We search 12 crystals that contain tantalum for an elastic constant C33 of 599.2 GPa, with a tolerance of 9.0 GPa. Candidates are calculated one by one using PET-OMAD-S in UPET.

For each candidate the formation energy is already known from previous calculations, as shown below.

```
candidate  structure  formation energy (eV/atom)
TaAgN2          R-3m                     −0.4071
TiTa2Al       P4/mmm                     −0.0548
TiTaAg2        P-6m2                      0.1830
Hf2TaC2N        P3m1                     −1.2050
ZrTaW2N4        R-3m                     −0.7547
Ti2TaNbN4        R3m                     −1.5650
TiTa4Ru5      P4/mmm                     −0.3976
TiTa4Mo5      P4/mmm                     −0.1421
TaSiGe2        P-4m2                      0.6561
TaVMoC2          R3m                     −0.4672
HfTaCu2        P-6m2                      0.2367
TaNbN2          P321                     −1.3110
```

The search is guided by earlier results for crystals that contain tantalum: where the formation energy is higher, the elastic constant C33 is mostly lower.

The first candidate is TiTa4Ru5. Its elastic constant C33 comes out as 317.8 GPa. We need a higher value and therefore a lower formation energy. The next candidate, TaNbN2 (−1.3110 eV/atom), yields 605.1 GPa. The search ends with this crystal, which meets the target after two runs.